The question here is which of 8 crystals of space group P-4m2 that contain iridium has a maximum zone-centre phonon frequency without LO shift of 396 cm⁻¹, within 7 cm⁻¹. I calculated the maximum zone-centre phonon frequency without LO shift for one candidate at a time with PET-OMat-S in UPET. The candidates and their known mean atomic masses are as follows.

| candidate | mean atomic mass (u) |
|---|---|
| Al2Co2CuIr | 71 |
| Nb4Ir3P8 | 80 |
| La2CuIrSb4 | 128 |
| V2Cu3Ir3 | 109 |
| MnFeNi3Ir3 | 108 |
| FeNi3PtIr3 | 125 |
| NiPd2IrGe2 | 102 |
| Y2MnIrPb2 | 140 |

Earlier results for crystals of space group P-4m2 that contain iridium show that those with a higher mean atomic mass mostly have a lower maximum zone-centre phonon frequency without LO shift, and I used this to guide the choice.

1. I began with NiPd2IrGe2, which gave 270 cm⁻¹.
2. To bring the value up, I chose Al2Co2CuIr, whose mean atomic mass is lower at 71 u. Its result was 394 cm⁻¹.

Its value matches the target of 396 cm⁻¹ within the tolerance, so this is the crystal I was looking for.